Task: find the share of Cd replaced by Mg at which Cd6Te5Se (Cm) has a formation energy of -0.391 eV/atom (tolerance 0.020 eV/atom). Method: PBEsol, in GPAW 26.7.0. Given: calculations can be carried out at 0, 33.3, 50, 83.3 and 100 % and at no intermediate or further setting.

The first run is at 100 % and gives -0.878 eV/atom.

Since the first run already sat at an end of the range and came out too low, every remaining candidate lies on one side of it. Next: 50 %. Result: -0.636 eV/atom.

The last step went the right way but not far enough, so 33.3 %, further on, is next. It gives -0.554 eV/atom.

A straight line through the last two runs reaches the target at about 0 %. The nearest available setting is 0 %, which gives -0.400 eV/atom.

That meets the target: 0 %, with -0.400 eV/atom, after four runs.